Finding a crystal with a given density of states near the Fermi level among crystals that contain nitrogen

The goal is a density of states near the Fermi level of 0.137 states/eV per atom, within 0.020 states/eV per atom, among 11 crystals that contain nitrogen. Each candidate is calculated in turn, using PBE in VASP 6.6.1.

Known values of the volume per atom, taken from earlier calculations, are given for all candidates in the table.

| candidate | volume per atom (Å³) |
|---|---|
| Al2GaAsN2 (Imm2) | 14.1 |
| AlGaIn2As3N (R3m) | 23.0 |
| GaInSbN (Pmm2) | 21.8 |
| AlIn4P2N3 (R3m) | 18.6 |
| Ni3N (P6_322) | 9.9 |
| NbWCN (R3m) | 10.9 |
| Nb4N3 (I4/mmm) | 12.0 |
| Nb4VC2N3 (P-6m2) | 10.7 |
| Zr2HfN3 (P-3m1) | 12.0 |
| GaBiN2 (R-3m) | 13.4 |
| AlMoN2 (P6_3/mmc) | 9.5 |

Guiding the search is a trend seen earlier in crystals that contain nitrogen, whose members with a larger volume per atom mostly show a lower density of states near the Fermi level.

The first candidate is AlIn4P2N3, with a density of states near the Fermi level of 0.074 states/eV per atom. Too low. Moving to a smaller volume per atom, we try Al2GaAsN2 (14.1 Å³) and get 0.142 states/eV per atom. With this result, the crystal that was looked for is found after two runs.